Which of 12 crystals that contain zinc has a Young's modulus of 67.7 GPa, within 1.0 GPa? To find out, I calculated the Young's modulus of the candidates one at a time with Stillinger-Weber in LAMMPS. The following table gives the mean nearest-neighbour distance of the candidates, taken from earlier calculations.

| candidate | structure | mean nearest-neighbour distance (Å) |
|---|---|---|
| Zn6TeSeS4 | P3m1 | 2.39 |
| Zn6Te5Se | P-4m2 | 2.60 |
| Zn3CdTe3S | Pmm2 | 2.54 |
| ZnCd4Se4S | Cm | 2.53 |
| ZnSe | P6_3mc | 2.45 |
| ZnHg2Te2Se | Imm2 | 2.65 |
| Zn2Cd4Se3S3 | Pm | 2.47 |
| ZnCd3Te2Se2 | Pm | 2.59 |
| Zn4Cd4Te7Se | P3m1 | 2.63 |
| Zn4Te2SeS | C2 | 2.47 |
| ZnCd4Te3Se2 | Imm2 | 2.67 |
| Zn5TeS4 | R3m | 2.37 |

The search was guided by a trend seen in earlier results for crystals that contain zinc, namely that a larger mean nearest-neighbour distance mostly comes with a lower Young's modulus. Starting with Zn2Cd4Se3S3, I obtained a Young's modulus of 91.2 GPa. That is too high, so I took a crystal with a larger mean nearest-neighbour distance next: Zn4Cd4Te7Se, with a mean nearest-neighbour distance of 2.63 Å. It gave 57.9 GPa. The last two results, taken on a straight line, point to a mean nearest-neighbour distance of about 2.58 Å. With 2.59 Å, ZnCd3Te2Se2 comes nearest of the remaining candidates, and its result was 66.5 GPa. Since this falls short of the target, I turned to a crystal with a smaller mean nearest-neighbour distance, namely Zn3CdTe3S (2.54 Å), and obtained 68.2 GPa. The search can stop here, as this crystal matches the target value, 67.7 GPa.